AlGa5N6 (P31m): finding the share of Ga replaced by In that gives the wanted lattice parameter c

The task: find the share of Ga replaced by In at which AlGa5N6 (P31m) has a lattice parameter c of 5.39 Å, within 0.02 Å. We use PBEsol in VASP 6.6.1 for each run. Pick from 0, 20, 60, 80 and 100 %. Those are the only settings we can run.

Our first setting is 80 %. It gives 5.48 Å. Too high. We do not yet know which way the setting should move. A second run at 20 % gives 5.23 Å. A straight line through the last two points meets the target at roughly 58 %. So we try 60 % next. The result is 5.40 Å. The search ends here, after three runs, since this result meets the target within the tolerance.